**A hunt through films that contain phosphorus for a target electron affinity**

Which of 11 films that contain phosphorus has an electron affinity of 4.545 eV, within 0.050 eV? To find out, we calculate the electron affinity with PBE in GPAW, one candidate at a time. For the geometry, an earlier relaxation with r2SCAN was used.

Earlier calculations already give the band gap of each candidate, as listed below.

```json
[
  {"candidate": "In3SbP2(010)", "crystal structure": "Imm2", "film": "12.9 Å", "band gap (eV)": 0.473},
  {"candidate": "ZnSiP2(110)", "crystal structure": "I-42d", "film": "9.5 Å", "band gap (eV)": 1.004},
  {"candidate": "Mg2PCl(11-20)", "crystal structure": "P-6m2", "film": "11.2 Å", "band gap (eV)": 1.557},
  {"candidate": "Al3AsPN(11-20)", "crystal structure": "P3m1", "film": "3.7 Å", "band gap (eV)": 1.651},
  {"candidate": "Ba2PCl(11-20)", "crystal structure": "R-3m", "film": "9.2 Å", "band gap (eV)": 1.177},
  {"candidate": "AlGaIn2P4(010)", "crystal structure": "Cm", "film": "6.1 Å", "band gap (eV)": 0.681},
  {"candidate": "GaP(110)", "crystal structure": "zinc blende", "film": "13.6 Å", "band gap (eV)": 1.038},
  {"candidate": "InP(11-20)", "crystal structure": "wurtzite", "film": "8.4 Å", "band gap (eV)": 1.575},
  {"candidate": "In2SbP(11-20)", "crystal structure": "P3m1", "film": "8.9 Å", "band gap (eV)": 1.112},
  {"candidate": "AlInP2(100)", "crystal structure": "Pmn2_1", "film": "6.0 Å", "band gap (eV)": 1.230},
  {"candidate": "Ga3Sb2P(010)", "crystal structure": "Imm2", "film": "12.5 Å", "band gap (eV)": 0.337}
]
```

Past results for films that contain phosphorus point the way, since a larger band gap in these crystals has mostly come with a smaller electron affinity.

The search begins with InP(11-20), giving 3.745 eV. Since the value falls short, we look for a smaller band gap and choose In2SbP(11-20), with 1.112 eV. Its result is 3.715 eV. So In2SbP(11-20) went the wrong way. The rule of thumb does not always hold, and the band gap is only part of the picture. Since the value falls short, we look for a smaller band gap and choose AlGaIn2P4(010), with 0.681 eV. Its result is 4.673 eV. The value lies above the target. A crystal with a larger band gap should help, so ZnSiP2(110) (1.004 eV) is next, giving 4.575 eV. With this result, the search is over: this is the crystal we wanted, found after four runs.